### Mean nearest-neighbour distance of Cu6Pt (R-3m) as a function of pressure

For Cu6Pt (R-3m), the pressure is varied until the mean nearest-neighbour distance lies within 0.003 Å of 2.543 Å. The mean nearest-neighbour distance at each setting is calculated with MEAM in LAMMPS. Runs are available only at 0, 2.5, 5 and 10 GPa.

Run 1 at 0 GPa: 2.557 Å.

The current value is too high, and pressure usually brings the atoms closer together. This points to 2.5 GPa as the next setting. It gives 2.543 Å.

This is within the tolerance, and the search ends.